The Debye temperature is to be calculated with SevenNet-l3i5 in SevenNet, one crystal at a time, until one of 12 crystals of space group C222 is found with a value of 298.01 K, within 5.00 K.

The following values of volume per atom come from earlier calculations on the candidates.

| candidate | volume per atom (Å³) |
|---|---|
| TiCr2Ge6 | 14.82 |
| HfTi3Si8 | 14.64 |
| Ti2NbVGe8 | 15.92 |
| YCoNi3B | 12.39 |
| Ti3NbO8 | 12.21 |
| Hf3NbO8 | 14.11 |
| ZrTi2NbO8 | 13.06 |
| Al3SbAs2 | 26.11 |
| Ta3Si2Ge4 | 15.91 |
| Hf2TiO6 | 23.33 |
| Zr3HfO8 | 14.69 |
| Hf2CoNi3Si4 | 13.59 |

For crystals of space group C222, earlier results suggest that the volume per atom and the Debye temperature mostly move in opposite directions. Candidates with a larger volume per atom are therefore expected to have a lower Debye temperature. Starting with HfTi3Si8, the calculated Debye temperature is 479.35 K. Because the last result exceeds the target, Al3SbAs2 is taken next for its larger volume per atom of 26.11 Å³. Its result is 298.16 K. The deviation is within the tolerance. The crystal sought has therefore been found after two runs.